At what pressure does TaSi (P6_3/mmc) have a lattice parameter a of 4.333 Å, to within 0.003 Å? I find out with calculations in VASP 6.6.1, using r2SCAN. The available settings are limited to 0, 1.5, 3 and 4.5 GPa. No other settings can be run.

The run at 0 GPa comes first and gives 4.386 Å. With the value too high at this point, I use the fact that pressure usually shortens the lattice parameters. Accordingly I run 1.5 GPa next, which gives 4.368 Å. A linear estimate from the last two runs puts the target near 4.4 GPa. I run at 4.5 GPa, the closest available setting, and get 4.334 Å. This result lies close enough to 4.333 Å, and the search ends after three runs.

Below, in order of execution, are all the runs covered in this entry.

| pressure (GPa) | a (Å) |
|---|---|
| 0 | 4.386 |
| 1.5 | 4.368 |
| 4.5 | 4.334 |